### Finding the thickness of a film with (110) faces that gives InAs (zinc blende) a chosen ionisation energy

The question is which thickness of a film with (110) faces brings the ionisation energy of InAs (zinc blende) to 4.919 eV, within 0.006 eV. Runs with PBE in CP2K are used to find it. Only the settings 4.4, 6.6, 8.7 and 10.9 Å are accessible in the calculations.

A first calculation is made at 4.4 Å. It yields 5.150 eV. The first run was made at an extreme setting. Its result was too high. This left only the settings on one side as candidates. The next choice was 6.6 Å, which gave 4.937 eV. The last step went the right way but not far enough. The next run is at 10.9 Å, further on. It gives 4.866 eV. The target falls between the values obtained at 6.6 Å and 10.9 Å. A run at 8.7 Å, which lies in between, gives 4.922 eV. This value is within the tolerance. The search ends after four runs.